### Target band gap for CuAgCl2 (P3m1): scan of pressure

The band gap of CuAgCl2 (P3m1) is to reach 0.312 eV within 0.010 eV. The pressure needed is found by calculations with PBEsol+SOC in GPAW. Geometries come from a relaxation with PBE. Runs are possible only at 0, 2, 4 and 6 GPa.

Run 1 at 0 GPa: 0.170 eV.

4 GPa is tried next, as the first run, made at the outermost setting, came out too low and left settings on one side only. Result: 0.317 eV. The search is complete after two runs, as this result lies within tolerance.